**A search over the pressure for a given volume per atom of SnPbO3 (cubic perovskite)**

Using MACE-MPA-0 in MACE, we searched for the pressure at which the volume per atom of SnPbO3 (cubic perovskite) equalled 13.78 Å³ within 0.03 Å³. Runs could be carried out only at 0, 2.5, 5 and 7.5 GPa, so the search was restricted to these settings.

Starting at 0 GPa, we found 13.99 Å³. The result so far was too high. Since pressure lowers the volume per atom, the next run used 5 GPa, which gave 13.56 Å³. According to a straight line through the two latest points, the target lay near 2.4 GPa. A run at 2.5 GPa, as close to this as possible, gave 13.76 Å³. With the result inside the tolerance around the target of 13.78 Å³, the search finished after three runs.